Sought: a crystal among 10 crystals that contain silver with an elastic constant C11 of 49 GPa, to within 6 GPa. Calculations use PET-MAD-S 1.6 in UPET, one candidate after another.

The following values of formation energy for the candidates come from earlier calculations.

```
candidate               formation energy (eV/atom)
Li2AgHF2 (P-3m1)                           -1.5896
Li7Ag2N3 (R-3m)                            -0.3026
TiAgIrRu (P3m1)                             0.0360
HfBeAg2S4 (I-42m)                          -0.9129
LaAg3B2 (P6/mmm)                            0.4011
AgPt3 (Cu3Au type)                          0.0103
Cs2TiAg2Se4 (P4_2/mcm)                     -1.1224
LaGa3Ag (I-4m2)                            -0.5789
AlAg2Pd (F-43m)                            -0.2459
Ag3Au2 (R-3m)                              -0.0399
```

Earlier results for crystals that contain silver link formation energy and elastic constant C11: where the formation energy is higher, the elastic constant C11 is mostly higher. This rule guides the search.

The search starts with LaGa3Ag, which gives 124 GPa. That lies above the target. Choosing a lower formation energy leads to Cs2TiAg2Se4, at -1.1224 eV/atom, which gives 49 GPa. This crystal meets the target within the tolerance, which ends the search.